Selecting a crystal by bulk modulus from crystals that contain cadmium

The goal is a bulk modulus of 21.7 GPa, with a tolerance of 5.0 GPa. We go through 13 crystals that contain cadmium one at a time and calculate the bulk modulus with LDA in the unnamed plane-wave code. Earlier calculations provide the following values of the mean nearest-neighbour distance for the candidates.

\begin{tabular}{lr}
\hline
candidate & mean nearest-neighbour distance (Å) \\
\hline
HfCd2SnO6 (C2/m) & 2.0630 \\
Al3Cd (P-6m2) & 2.8231 \\
ZnCd3Te2Se2 (Cmm2) & 2.5528 \\
Zn5CdTe6 (C222) & 2.6456 \\
ZnCd3TeSe3 (R3m) & 2.5195 \\
Na2MgCd (P6\_3/mmc) & 3.0129 \\
MgZn4CdSe6 (P3m1) & 2.4453 \\
Zn5CdS5O (P3m1) & 2.2234 \\
Mg2ZnCdO4 (P3m1) & 1.9669 \\
V2Cd2O7 (C2/m) & 1.7870 \\
ScInCdO4 (R3m) & 2.0821 \\
Mg2ZnCd2HgTe6 (C2) & 2.6982 \\
ZnCd3Te3Se (R3m) & 2.5804 \\
\hline
\end{tabular}

The choice follows a trend in earlier results for crystals that contain cadmium: where the mean nearest-neighbour distance is larger, the bulk modulus is mostly lower.

We start with Mg2ZnCdO4, which gives 129.8 GPa. Since the value is too high, the next choice is Mg2ZnCd2HgTe6, with a larger mean nearest-neighbour distance of 2.6982 Å. The calculation returns 44.7 GPa. A straight line through the last two results puts the target at a mean nearest-neighbour distance of about 2.8958 Å. Of the remaining candidates, Al3Cd comes nearest (2.8231 Å) and gives 79.0 GPa. The value for Al3Cd departs from the target instead of approaching it, so the mean nearest-neighbour distance alone does not guide the search reliably. Further candidates follow. Since the value is too high, the next choice is Na2MgCd, with a larger mean nearest-neighbour distance of 3.0129 Å. The calculation returns 22.0 GPa. Na2MgCd meets the target with 22.0 GPa, after four runs.